The aim was to find the biaxial strain in the (100) plane that brings the density of TiAl (P4/mmm) to 3.711 g/cm³, within 0.008 g/cm³. I calculated it with MEAM in LAMMPS. I can only run the calculation at the following settings: -2.4, -1.2, 0, +1.2 and +2.4 %.

A first calculation at 0 % gives 3.755 g/cm³. So far the value is too high. Since stretching a crystal usually lowers its density, I moved to +1.2 %, which gives 3.710 g/cm³. That result lies close enough to the target of 3.711 g/cm³, and the search stops after two runs.